### Among crystals of space group Amm2 that contain oxygen, a crystal with the wanted density

Out of 11 crystals of space group Amm2 that contain oxygen, we want the one with a density of 5.05 g/cm³ within 0.20 g/cm³. The density comes from r2SCAN calculations in VASP 6.6.1, done candidate by candidate.

The candidates and their known mean atomic mass are listed in the table below.

```
candidate   mean atomic mass (u)
Ti2SnPbO6                     52
NbAlPb2O6                     63
Ba2TiPbO6                     63
WMoO5                         51
Sr2NbBiO6                     57
PbTiO3                        61
Ca2NbBiO6                     48
Li8GeSnO8                     21
BaCaZrNbO6                    46
CrMoO6                        30
SrTi2SnO6                     40
```

Earlier results for crystals of space group Amm2 that contain oxygen show that those with a higher mean atomic mass mostly have a higher density. We use this to guide the choice among the candidates.

For Ca2NbBiO6, the first candidate, the density is 3.77 g/cm³. Below target, so we go to Sr2NbBiO6, whose mean atomic mass is higher at 57 u. Result: 4.12 g/cm³. Too low. The next candidate is NbAlPb2O6, with a higher mean atomic mass of 63 u, and it gives 8.50 g/cm³. A straight line through the last two results puts the target at a mean atomic mass of about 58 u. Of the candidates left, PbTiO3 comes nearest (61 u), and it gives 8.00 g/cm³. This search ended without a match. Going by the results so far and the rule that guided the search, the crystal we want should have a mean atomic mass between 57 u and 61 u, but none of the candidates we have not yet tried falls in that range. The closest we came was Sr2NbBiO6, at 4.12 g/cm³.